At which pressure does the lattice thermal conductivity at 300 K of SrF2 (fluorite) reach 32.5 W/(m K), within 1.0 W/(m K)? PBEsol calculations in Quantum ESPRESSO 7.5 answer this. Only 0, 5, 10, 15 and 20 GPa are available as settings for the runs.

At 15 GPa, the first calculation yields 30.0 W/(m K). The value is too low. A single run cannot show the direction, so a second run at 5 GPa follows and gives 15.7 W/(m K).

The value drifts away from the target, so we switch to 20 GPa. The result is 35.5 W/(m K). Between the neighbouring settings 15 GPa and 20 GPa the result passes the target 32.5 W/(m K), but neither run lands within the tolerance. Of the two, 15 GPa gives the closer value, 30.0 W/(m K). Interpolating linearly, we place the target at roughly 17.3 GPa.